The aim of this search is to find which of 11 crystals that contain tin has a mean nearest-neighbour distance of 2.840 Å, within 0.030 Å. The mean nearest-neighbour distance is calculated for one candidate at a time with MACE-MPA-0 in MACE 0.3.16. The known values of mean atomic mass for the candidates are collected in the table below.

```
candidate     structure  mean atomic mass (u)
Zn2Cd3SnO6         P3m1                  56.9
Sn2Pb3Te3Se2       Imm2                 140.0
SnO2             rutile                  50.2
Zr2HfSnO8           I-4                  50.6
Hf3SnO8            C222                  65.2
SiGe3Sn2N8           Pm                  42.5
Ta2Sn          P6_3/mmc                 160.2
Ge2SnTe2Se         Imm2                  99.7
LiAgPtSn          F-43m                 107.2
Sr2NbSnO6          I4/m                  48.3
SrAu2SnO4         P-3m1                  83.0
```

For crystals that contain tin, a higher mean atomic mass has mostly been accompanied by a larger mean nearest-neighbour distance in earlier results. This relation is used to direct the search.

The first candidate is SiGe3Sn2N8, whose mean nearest-neighbour distance comes out as 1.845 Å. The last result is too low, so a crystal with a higher mean atomic mass was taken next: Sn2Pb3Te3Se2, with a mean atomic mass of 140.0 u. It gave 3.117 Å. The last two results, taken on a straight line, point to a mean atomic mass of approximately 118.8 u. This is best matched among the remaining crystals by LiAgPtSn, with 107.2 u. The result was 2.817 Å. This crystal is therefore the one sought, and the search is concluded after three runs.